We determine the biaxial strain in the (010) plane at which the volume per atom of Nb2CN (Imm2) reaches 10.9 Å³, within 0.1 Å³, using PBE calculations in VASP. Calculations are available only at -1.5, 0, +1.5 and +3 %.

We begin at +1.5 %, which gives 11.5 Å³. The value so far is too high. Since stretching a crystal usually gives it more volume, the next run used 0 %, which gave 11.2 Å³.

A straight line through the two most recent points meets the target near -1.5 %. The run at -1.5 %, the nearest possible setting, yields 10.9 Å³. The run at -1.5 % gives 10.9 Å³, which meets the target of 10.9 Å³. The search took three runs.